Bulk modulus across crystals that contain silver: a search for a target value

The target is a bulk modulus of 72.95 GPa, with a tolerance of 4.00 GPa. We compute candidates from 14 crystals that contain silver one after the other, using PBEsol in the unnamed code.

The table below lists the formation energy of each candidate from earlier calculations.

```
candidate   structure  formation energy (eV/atom)
TiAlAg2        P4/mmm                      −0.063
Ga2Cu3Ag         P3m1                       0.021
CsAg2ICl2      P2_1/m                      −0.968
Ag3Au2           R-3m                      −0.036
InAg5             R32                      −0.054
CuAg2Ru          P3m1                       0.289
LiTa2AgTe6       C2/m                      −0.360
AlGaAg2S4         I-4                      −0.648
Y3Zn2Ag        P4/mmm                      −0.358
GaAgSiSe4         I-4                      −0.418
CuAg2Sn         I-4m2                       0.038
AlCd2AgSe4      I-42m                      −0.571
InAg6Sn         Fm-3m                      −0.036
YAgSn           P-62m                      −0.667
```

Earlier results indicate that, among crystals that contain silver, the bulk modulus is mostly higher when the formation energy is higher. We let this guide the search.

The first candidate is AlCd2AgSe4, and its bulk modulus comes out as 56.32 GPa. This is too low, so we take a crystal with a higher formation energy next: GaAgSiSe4, whose formation energy is −0.418 eV/atom. It gives 36.20 GPa. The rule of thumb fails for GaAgSiSe4, so more than the formation energy matters here. We go on with the search. To raise the result, we pick TiAlAg2, whose formation energy is higher at −0.063 eV/atom. The calculation gives 120.06 GPa. A linear estimate from the last two results places the target near a formation energy of −0.262 eV/atom. We take Y3Zn2Ag, the closest remaining candidate at −0.358 eV/atom, and obtain 69.20 GPa. That is within the tolerance, so the search has found its crystal.